This search asks which of 8 crystals of space group R-3 reaches a minimum direct gap of 2.14 eV, with a tolerance of 0.10 eV. The calculations use WC in GPAW 26.7.0 and treat the candidates one by one. It is important to know that the atomic positions and cell shapes came from an earlier relaxation with PBE. To guide the search, we use the mean atomic mass, which is already known for every candidate and is listed in the following table.

| candidate | mean atomic mass (u) |
|---|---|
| GaFeO3 | 35 |
| ZnSiCl6 | 38 |
| Li2TaNbO6 | 38 |
| MgTiO3 | 24 |
| NaNbO3 | 33 |
| ZnSiO3 | 28 |
| InFeO3 | 44 |
| Na2Sr6BiSbO12 | 50 |

To choose among the candidates, we rely on earlier results for crystals of space group R-3. In those, a higher mean atomic mass has mostly been accompanied by a smaller minimum direct gap.

Our first choice is ZnSiO3. Its minimum direct gap turns out to be 3.75 eV.

The result is too high. Following our rule, we turn to ZnSiCl6, which has a higher mean atomic mass of 38 u, and obtain 2.17 eV.

So this is the crystal we were looking for, with a result close enough to 2.14 eV. The search took two runs.